**Searching among crystals that contain silicon for a given minimum direct gap**

Which of 12 crystals that contain silicon has a minimum direct gap of 3.3 eV, to within 0.2 eV? The minimum direct gap is calculated with PBEsol in ABINIT, one candidate at a time. Each candidate's mean atomic mass is available in advance, and the values are set out below.

```
candidate	structure	mean atomic mass (u)
TiSiC2	R3m	25.0
Hf3Si3N8	P-6	52.3
SiGe3	R3m	61.5
HfNiSi	half-Heusler	88.4
Si3N4	P6_3/m	20.0
HfSiO4	P-4m2	45.1
MgSiN2	I-42d	20.1
Al2Ga2SiO8	C2/m	26.9
Si11Ge	P3m1	31.8
Si3GeO8	P-4	23.7
OsSi	P2_13	109.2
ZrSiO4	Cmmm	30.6
```

We are guided by earlier results for crystals that contain silicon: within this group, a higher mean atomic mass mostly goes with a smaller minimum direct gap. For the first candidate, SiGe3, we obtain a minimum direct gap of 0.3 eV. Since the value is too low, we choose MgSiN2, with a lower mean atomic mass of 20.1 u, and obtain 3.6 eV. A linear estimate from the last two results points to a mean atomic mass of roughly 23.9 u. Among those not yet tried, Si3GeO8 lies nearest with 23.7 u, and we obtain 5.2 eV. Contrary to the rule of thumb, Si3GeO8 takes us further from the target. Clearly the mean atomic mass does not settle the matter alone, and we continue. Since the value is too high, we choose Hf3Si3N8, with a higher mean atomic mass of 52.3 u, and obtain 2.3 eV. From a linear estimate, a mean atomic mass of about 42.4 u should hit the target. Of the remaining crystals, HfSiO4 is closest at 45.1 u, and its result is 2.4 eV. The target has not been reached, and so the next choice is Al2Ga2SiO8, with a lower mean atomic mass (26.9 u). This gives 3.4 eV. So this is the crystal we were seeking, and no further candidates need be examined.